At what pressure does the mean nearest-neighbour distance of Ba2LaRuO6 (P-1) reach 2.12 Å, to within 0.01 Å? This is answered with a series of r2SCAN calculations in VASP 6.6.1. Calculations can be carried out only at 0, 4, 8 and 16 GPa, so any answer is restricted to these settings.

At 0 GPa, the initial run yields 2.16 Å.

Because pressure usually brings the atoms closer together and the current value is too high, the workflow selects 4 GPa as the next setting. It returns 2.14 Å.

A straight line through the last two runs reaches the target at about 8.0 GPa. The nearest available setting is 8 GPa, which gives 2.12 Å.

This meets the target of 2.12 Å within the tolerance, which concludes the search.

For reference, the runs are tabulated below in the sequence in which they were made.

| pressure (GPa) | mean nearest-neighbour distance (Å) |
|---|---|
| 0 | 2.16 |
| 4 | 2.14 |
| 8 | 2.12 |